I wanted to find the biaxial strain in the (100) plane at which SrCaGa2H2F8 (I4/mmm) has a mean nearest-neighbour distance of 1.952 Å (tolerance 0.002 Å), so I ran UPET with PET-OMat-S at several settings. Any run I do has to be at one of -2, -1, 0, +1 and +2 %, as no other settings are possible.

My first run, at +2 %, gave 1.961 Å. The last result was too high, and since stretching a crystal usually moves its atoms apart, +1 % was the sensible next setting. That run gave 1.957 Å.

The last two runs, joined by a straight line, point to about −0.3 %. I went with 0 %, the closest I could do, which gave 1.953 Å. This meets the target of 1.952 Å within the tolerance, and I ended the search after three runs.